The aim is the pressure at which the density of Sn2Se3S (P-3m1) comes to 5.63 g/cm³, within 0.02 g/cm³. The runs use MACE-MPA-0+D3(BJ) in MACE. Calculations are available only at 0, 0.5, 1 and 1.5 GPa.

The first run, at 0.5 GPa, gives 5.74 g/cm³. So far the result is too high. Because pressure raises the density, the search moves to 0 GPa. The result there is 5.63 g/cm³. This matches the target within the tolerance. The search ends here, after two runs.